**Finding the strain along the line at right angles to a shortest lattice vector under uniaxial stress that gives MoTe2 (single layer) the band gap I want**

To find the strain along the line at right angles to a shortest lattice vector under uniaxial stress at which MoTe2 (single layer) has a band gap of 1.13 eV (within 0.01 eV), I ran a series of PW91 calculations with PySCF 2.15.1. The geometries used here come from an earlier relaxation with LDA. Only 0, +1.5, +3 and +4.5 % are available as settings for the runs.

At 0 %, the first result is 1.24 eV. The first run used the setting at the very end of the range, and its result was too high, so the search continued with the settings on the only side left, beginning with +1.5 %. It gave 1.19 eV. Following a linear estimate based on the last two runs, the target lies near +3.3 %. The nearest available choice, +3 %, gives 1.13 eV. That falls within the tolerance, so no further runs are needed.